### Pressure required for a specified lattice parameter a in MgMoN2 (P6_3/mmc)

This memo records a search for the pressure at which MgMoN2 (P6_3/mmc) has a lattice parameter a of 2.8952 Å, within 0.0030 Å, using PET-OMat-S in UPET. The accessible settings are limited to 0, 4, 8, 12 and 16 GPa.

Starting at 0 GPa, the calculation gives 2.9221 Å.

Pressure usually shortens the lattice parameters. With the value too high, this points to 8 GPa as the next setting. Result: 2.8947 Å. The result meets the target of 2.8952 Å within tolerance. The search ends after two runs.